The strain along [110] under uniaxial stress is varied until the volume per atom of Sr2MnCoO6 (P4/mmm) equals 10.676 Å³ to within 0.007 Å³. Each run is a calculation with PBEsol in Quantum ESPRESSO. Calculations are available only at the following settings: -3, -2, -1 and 0 %.

At 0 %, the starting point, the calculation returns 10.811 Å³. At this stage the result is too high. It is known that stretching a crystal usually gives it more volume. The search therefore moves to -2 %, where the calculated value is 10.722 Å³. The straight line through the two latest results crosses the target at about -3.0 %. Accordingly, the next run is made at -3 %, the closest available setting. It gives 10.679 Å³. The deviation from 10.676 Å³ is within the tolerance. The search is therefore complete after three runs.